## The lattice parameter a of CaSn2PbO6 (P4/mmm) as a function of pressure

At which pressure does CaSn2PbO6 (P4/mmm) reach a lattice parameter a of 4.017 Å, within 0.005 Å? We answer this with PBE calculations in VASP 6.6.1. Runs can only be done at 0, 4, 8, 12 and 16 GPa.

Starting at 12 GPa, the calculation yields 4.002 Å. It is known that pressure usually shortens the lattice parameters. As the current value is too low, the search moves to 8 GPa and obtains 4.029 Å. Since 4.017 Å falls between the results for the neighbouring settings 8 GPa and 12 GPa, and neither is within the tolerance, the search stops here. The nearer result is that of 8 GPa, 4.029 Å. A straight line between the two reaches the target at roughly 9.8 GPa.